Calculations with r2SCAN in VASP 6.6.1 are used to find the biaxial strain in the (110) plane that brings the in-plane stress of LiCl (rock salt) to −1.259 GPa, within 0.200 GPa. Calculations are available only at the following settings: -3, -1.5, +1.5 and +3 %.

The search begins at +3 %, with a result of 2.267 GPa. The value so far is too high. Since more stretching needs more tensile stress, the next run uses +1.5 %, which gives 1.228 GPa. Drawing a straight line through the last two results puts the target near −2.1 %. At −1.5 %, the nearest setting, the value is −1.239 GPa. This is within the tolerance, which ends the search after three runs.